**Which strain along [100] under uniaxial stress gives FeSi2 (P4/mmm) the required Fermi velocity**

We search for the strain along [100] under uniaxial stress that brings the Fermi velocity of FeSi2 (P4/mmm) to 2.762 ×10⁵ m/s within 0.010 ×10⁵ m/s, using LAK in VASP. The available runs cover -1.5, -0.75, 0, +0.75 and +1.5 % and no settings in between.

The first run, at 0 %, gives 2.726 ×10⁵ m/s.

That lies below the target. One run cannot show which way to move, so the next run goes to -1.5 % and gives 2.804 ×10⁵ m/s.

A linear estimate from the last two results points to roughly -0.69 %, so the next run goes to -0.75 %, the closest available setting, and returns 2.768 ×10⁵ m/s.

This lies within the tolerance around the target of 2.762 ×10⁵ m/s, so the search stops after three runs.